One of 9 crystals that contain niobium is wanted with a Young's modulus of 198.30 GPa, within 10.00 GPa. Candidates are calculated one at a time with PET-OMat-S, using UPET.

Previous calculations supply the starting point here, namely the formation energy of each candidate:

\begin{tabular}{lrr}
\hline
candidate & structure & formation energy (eV/atom) \\
\hline
Nb5W2 & I4/mmm & -0.0091 \\
Nb6AlIn & Pm-3 & -0.0789 \\
HfNbAl6 & C2/m & -0.3966 \\
ScNbGe4 & I422 & -0.1620 \\
Nb4AsP3 & Pmm2 & -0.9007 \\
Ta2NbC3 & P-62c & -0.1534 \\
ZrNb2 & cubic Laves & 0.0416 \\
TaNb2MoAs8 & Pm & -0.4009 \\
TaNbC2 & R-3m & -0.5826 \\
\hline
\end{tabular}

Earlier results for crystals that contain niobium offer a useful guide: among them, a higher formation energy mostly goes with a lower Young's modulus. That pattern shapes the choice of which candidate to try.

The first candidate is Nb5W2, and its Young's modulus comes out at 82.30 GPa. Being too low, the result points towards a lower formation energy, so HfNbAl6 is tried next. Its formation energy is −0.3966 eV/atom, and it yields 203.07 GPa. The search ends with HfNbAl6, which gives 203.07 GPa, close enough to 198.30 GPa, after two runs in all.